**Finding a target surface energy among films with (11-20) faces**

Out of 10 films with (11-20) faces, we want one whose surface energy comes to 0.282 J/m², with a tolerance of 0.050 J/m². The surface energy is computed with PBE in VASP 6.6.1, one candidate after another. For each candidate, the mean nearest-neighbour distance is known from previous calculations:

| candidate | crystal structure | film | mean nearest-neighbour distance (Å) |
|---|---|---|---|
| TaVN2(11-20) | P-6m2 | 7.2 Å | 2.0381 |
| Al5As4P(11-20) | R3m | 8.0 Å | 2.4249 |
| Mg2AsI(11-20) | R3m | 4.5 Å | 2.5830 |
| ScInCdO4(11-20) | R3m | 8.7 Å | 2.1023 |
| GeSnTeS(11-20) | R3m | 8.3 Å | 2.6081 |
| Al2In3As2P3(11-20) | R3m | 6.2 Å | 2.4807 |
| SnPbTeSe(11-20) | R3m | 8.9 Å | 2.8713 |
| InBBiAs(11-20) | R3m | 4.1 Å | 2.2510 |
| GdAgS2(11-20) | R3m | 6.6 Å | 2.5126 |
| Pd2Ir2SiGe(11-20) | P3m1 | 4.1 Å | 2.4210 |

Earlier results for films with (11-20) faces show that those with a larger mean nearest-neighbour distance mostly have a lower surface energy. We use this to guide the choice. The search begins with SnPbTeSe(11-20). Its surface energy is 0.203 J/m². That is too low, so we move to a crystal with a smaller mean nearest-neighbour distance: GeSnTeS(11-20), at 2.6081 Å. It gives 0.164 J/m². The result for GeSnTeS(11-20) breaks the rule of thumb, a reminder that the mean nearest-neighbour distance is not the only factor. The search continues. To bring the result up, we choose Mg2AsI(11-20), whose mean nearest-neighbour distance of 2.5830 Å is smaller. Its result is 0.254 J/m². Its value is close enough to 0.282 J/m², which makes it the crystal we wanted. The search took three runs.